# Finding a suitable band gap among crystals that contain aluminium

The aim is to find, among 12 crystals that contain aluminium, a crystal whose band gap is 2.88 eV to within 0.10 eV. Candidates were calculated one after another using PBE in Quantum ESPRESSO.

Earlier calculations provide the formation energy for every candidate, as given in the following table.

```
candidate           formation energy (eV/atom)
AlIn5WO12 (P1)                           −1.83
Al3GaSb4 (R3m)                           −0.17
Al2Ga2GeO8 (C2/m)                        −2.21
Al6AsP5 (R3)                             −0.61
AlBiO3 (I4/mcm)                          −2.01
LaScAl2O6 (Imm2)                         −3.19
Al2BiAs (R3m)                            −0.14
AlInO3 (R3c)                             −2.18
Ti8Al2C3N3 (P3m1)                        −1.16
Al2In3Sb3P2 (Imm2)                       −0.17
YSc2Al3N6 (C2/m)                         −1.24
AlNiAu (I-4m2)                           −0.08
```

The selection is guided by earlier results for crystals that contain aluminium: in these, a higher formation energy mostly goes with a smaller band gap.

For Al6AsP5, the first candidate, the calculated band gap is 1.90 eV.

To raise the result, a candidate with a lower formation energy is needed. YSc2Al3N6, at −1.24 eV/atom, gives 0.86 eV.

Contrary to the rule of thumb, the result for YSc2Al3N6 moved away from the target, so the formation energy is evidently not the only factor. The search continues. As the result falls short of the target, the search moves to a lower formation energy. The next candidate, LaScAl2O6 (−3.19 eV/atom), yields 3.75 eV.

To lower the result, a candidate with a higher formation energy is needed. Al2Ga2GeO8, at −2.21 eV/atom, gives 2.85 eV.

This crystal meets the target within the tolerance and is the one sought.